A search of films with (0001) faces for a prescribed ionisation energy

The question considered here is which of 13 films with (0001) faces has an ionisation energy of 4.585 eV, within 0.100 eV. The ionisation energy is calculated for one candidate at a time with PBEsol in Quantum ESPRESSO. The band gap of each candidate, known from earlier calculations, is listed in the table below.

| candidate | crystal structure | film | band gap (eV) |
|---|---|---|---|
| Rb3Sb(0001) | P6_3/mmc | 11.1 Å | 0.286 |
| Cu3AuO2(0001) | R-3m | 5.8 Å | 0.449 |
| LiNbO3(0001) | R-3 | 4.7 Å | 4.089 |
| Si(0001) | P6_3/mmc | 6.3 Å, H-capped | 1.095 |
| SrCd2As2(0001) | P-3m1 | 22.0 Å | 0.181 |
| LaCl3(0001) | P6_3/m | 6.5 Å | 3.760 |
| Si7Se2O12(0001) | – | 13 Å, Se at the surface | 2.437 |
| Ge15Sb2N18(0001) | – | 8 Å, Sb at the surface | 0.724 |
| Ga2O3(0001) | R-3c | 6.7 Å | 3.137 |
| Si15P2N18(0001) | – | 7 Å, P at the surface | 1.475 |
| La2O3(0001) | P-3m1 | 6.0 Å | 3.907 |
| SiSn(0001) | P6_3/mmc | 13.8 Å, H-capped | 0.430 |
| CaMg2Bi2(0001) | P-3m1 | 15.2 Å | 0.584 |

The choice follows a trend seen in earlier results for films with (0001) faces, in which a larger band gap mostly goes with a higher ionisation energy. Starting with Si15P2N18(0001), one obtains an ionisation energy of 5.844 eV. As the result exceeds the target, the next candidate should have a smaller band gap. SrCd2As2(0001), with 0.181 eV, gives 4.197 eV. On a linear estimate from the two most recent results, the target corresponds to a band gap near 0.486 eV. The closest remaining candidate is Cu3AuO2(0001), at 0.449 eV. Its result is 5.569 eV. A straight line through the preceding two results points to a band gap of about 0.257 eV. The candidate nearest this value is Rb3Sb(0001) (0.286 eV), for which 2.121 eV is obtained. Being too low, this result points to a crystal with a larger band gap. The choice falls on SiSn(0001) (0.430 eV), which yields 4.516 eV. This crystal is the one sought, and the search concludes after five runs.